### Tuning the mean nearest-neighbour distance of Al3Sb2As (P3m1) by varying the biaxial strain in the (11-20) plane

For Al3Sb2As (P3m1), which biaxial strain in the (11-20) plane gives a mean nearest-neighbour distance of 2.5866 Å, to within 0.0040 Å? Calculations with PBE, run in VASP, will tell us. Calculations can only be run at the following settings: -3, -1.5, 0, +1.5 and +3 %.

Starting at +1.5 %, we obtain 2.6034 Å.

At this stage the value is too high. We know that stretching a crystal usually moves its atoms apart, so we move to 0 % and obtain 2.5889 Å. This is within the tolerance, so the search stops here.